The question addressed by these LDA calculations in CP2K 2026.2 is at which share of Si replaced by Ga the distance to the site's neighbours of SiGe (wurtzite) equals 2.374 Å, within a tolerance of 0.003 Å. Only the settings 0, 5.56, 12.5 and 25 % were available for the runs.

The search begins at 12.5 %, with a result of 2.393 Å.

The result exceeds the target, and one run is not enough to tell which way to go. At 25 %, the second run yields 2.433 Å.

A linear estimate from the last two results places the target near 6.6 %, so the next run is at 5.56 %, the closest available setting. It yields 2.391 Å.

The direction was correct, but the step fell short. Continuing to 0 % gives 2.373 Å.

This is within the tolerance of the target, so the search ends here.